For Y3AlNiS7 (P6_3), I look for the biaxial strain in the (0001) plane at which the density comes to 4.026 g/cm³, within 0.006 g/cm³, using PBE in Quantum ESPRESSO. I can run the calculations at -2, -1, 0 and +1 % and at no other settings.

My first run is at 0 %. It gives 3.946 g/cm³. The value so far is too low. Since stretching a crystal usually lowers its density, I move to −1 %, which gives 3.987 g/cm³. Drawing a straight line through the last two results, I expect the target near −2.0 %. I run the nearest available setting, −2 %, and get 4.030 g/cm³. That is within the tolerance, and the search stops here.